# A search among crystals that contain zinc for a wanted value of formation energy

Among 10 crystals that contain zinc, I looked for one with a formation energy of -0.82 eV/atom (within 0.05 eV/atom), calculating candidates one by one with PBEsol in VASP 6.6.1.

For each candidate, the volume per atom from earlier calculations is as follows.

| candidate | structure | volume per atom (Å³) |
|---|---|---|
| ZnHgO2 | P3m1 | 14.3 |
| Li4Zn2SiGeO8 | Pm | 10.4 |
| Zn8TeSe7 | R3m | 23.1 |
| ZnCdSn4O10 | Amm2 | 13.7 |
| HfZn | CsCl type | 17.2 |
| Zn2AlAuTe4 | I-42m | 28.7 |
| Mg4ZnCdTe6 | Cm | 32.6 |
| Zn3TeO6 | R3 | 10.8 |
| ZnCd3TeSe2S | Cm | 27.2 |
| TiZnIn2N4 | P-6m2 | 13.1 |

As a guide, earlier results for crystals that contain zinc suggest that a larger volume per atom usually goes with a higher formation energy, and candidates are chosen on that basis.

1. The calculation for ZnCdSn4O10, the first candidate, gives -1.58 eV/atom.
2. That is too low, so the next candidate should have a larger volume per atom: Zn8TeSe7, at 23.1 Å³. It gave -0.62 eV/atom.
3. The value is too high. Moving to a smaller volume per atom, the next candidate was HfZn, with 17.2 Å³, and it gave -0.22 eV/atom.
4. The result for HfZn moved away from the target, against the rule of thumb, so the volume per atom is evidently not all that counts. Since the result is above the target, I chose a crystal with a smaller volume per atom, namely ZnHgO2 (14.3 Å³), which gave -0.81 eV/atom.

This crystal is therefore the one that was sought.